Among 11 crystals of space group R3m that contain tin, which reaches a volume per atom of 15.96 Å³ to within 0.50 Å³? Calculations with MACE at the MACE-MPA-0 level, one crystal at a time, decide it.

The known mean atomic mass of each candidate:

```
candidate   mean atomic mass (u)
SrSnO2                        60
BaSnO2                        72
Sn2Pb3Se4S                   121
SiSn2C                        69
Si7GeSnC7                     30
ZnAu2Sn2Pb                   151
CaSnO2                        48
CaZrCu2Sn2                    83
MgSnAsP                       62
Ni3Ag3Sn2                     92
MgSnO2                        44
```

For crystals of space group R3m that contain tin, earlier results mostly pair a higher mean atomic mass with a larger volume per atom, and this guides the search.

For CaZrCu2Sn2, the first candidate, the result is 21.75 Å³. Too high. Next is MgSnO2, with the lower mean atomic mass of 44 u, giving 15.57 Å³. The target, 15.96 Å³, is met within tolerance, so the search ends with this crystal after two runs.